### Target volume per atom of FeSi (P2_13): search over biaxial strain in the (111) plane

At which biaxial strain in the (111) plane does the volume per atom of FeSi (P2_13) reach 10.90 Å³, within 0.02 Å³? Calculations with MACE-MPA-0 in MACE answer this. The settings open to calculation are -1, -0.5, 0, +0.5 and +1 %, and no others.

A first run at 0 % yields 10.75 Å³. The value so far is too low. Since stretching a crystal usually gives it more volume, the next run uses +0.5 %, which gives 10.82 Å³. A linear estimate through the last two results gives about +1.07 %. Nearest available is +1 %: 10.90 Å³. This meets the target within the tolerance. The search ends after three runs.

All runs described above are listed below in the order in which they were made.

| strain (%) | volume per atom (Å³) |
|---|---|
| 0 | 10.75 |
| 0.5 | 10.82 |
| 1 | 10.90 |